**Finding the share of In replaced by Al at which ScInN2 (Cm) reaches a target volume per atom**

The question addressed here is which share of In replaced by Al brings the volume per atom of ScInN2 (Cm) to 10.7 Å³, to within 0.1 Å³, and it is answered by a series of PET-MAD-S 1.6+D3(BJ) calculations with UPET. Only the settings 0, 33.3, 66.7 and 100 % are admissible in the runs, which means that the search proceeds over these values alone.

At 33.3 %, the starting point of the search, the result is 11.1 Å³. Because the value is too high and the direction of the change is not yet known, a second calculation is carried out at 100 %, giving 9.7 Å³. A straight line through the last two runs reaches the target at about 52 %. The nearest available setting is 66.7 %, and there the calculation gives 10.5 Å³. The target of 10.7 Å³ is bracketed by the results for 33.3 % and 66.7 %, two neighbouring settings, but both remain outside the tolerance. Of the two, 66.7 % comes closest with 10.5 Å³. Linear interpolation suggests that the target would be met at about 56 %.